The aim was to find the pressure at which the mean nearest-neighbour distance of Al3O4 (Imma) reached 1.916 Å, within 0.001 Å. This was done with PBE calculations in the unnamed code. Runs were possible at 0, 1.5, 3 and 6 GPa and at no intermediate or further settings.

The search began at 1.5 GPa, which gave 1.921 Å.

The value so far was too high. Since pressure usually brings the atoms closer together, the next run used 6 GPa, which gave 1.908 Å.

A linear estimate from the last two runs put the target at about 3.2 GPa, so the next run was made at the nearest available setting, 3 GPa. It gave 1.916 Å.

The result lay within the tolerance of the target, so the search for 1.916 Å was complete after three runs.